This search looks for the pressure giving Fe4Te3S (I4mm) a net spin moment per atom of 1.13 μB, with a tolerance of 0.01 μB. Each run is an r2SCAN+rVV10 calculation in VASP. These runs used structures relaxed previously with PBE+D3(BJ). Runs can only be done at 0, 3, 6 and 12 GPa. Nothing in between is available.

At 0 GPa the calculation returns 1.20 μB. As the opening run used the end-most setting and the result was too high, the search can only go one way from here. 6 GPa gave 1.09 μB.

A straight line through the last two runs reaches the target at about 3.8 GPa. The nearest setting available is 3 GPa, which gives 1.13 μB. That is near enough to 1.13 μB. Search finished after three runs.